## Determination of the strain along [11-20] under uniaxial stress required for a given band gap of AlN (wurtzite)

For AlN (wurtzite), the strain along [11-20] under uniaxial stress is sought at which the band gap equals 4.129 eV within a tolerance of 0.008 eV. The calculations use PBEsol in Quantum ESPRESSO 7.5. At settings other than -2.25, -1.5, -0.75 and 0 %, no runs could be done.

The first run, at 0 %, gives 4.076 eV. The value from the first run is too low, and that run used the extreme setting. Accordingly, the search continues on the one remaining side with -0.75 %, which gives 4.129 eV. Since this value satisfies the tolerance, the search terminates after two runs.